Task: find the share of Se replaced by S at which the lattice parameter a of ZnCd3Se4 (Pmm2) reaches 4.04 Å, within 0.01 Å. Calculations use PET-OMat-S+D3(BJ) in UPET 0.3.1. We can run at 0, 25, 50, 75 and 100 % and at no other setting.

At 25 %, the first calculation gives 4.19 Å. The value is above target. To find the direction, we run at 50 %. Result: 4.12 Å. A linear estimate puts the target near 79 %. The run at 75 %, the nearest available, gives 4.10 Å. The change helped but fell short. A run further out, at 100 %, gives 4.04 Å. Result accepted: 100 %, with 4.04 Å. Total: four runs.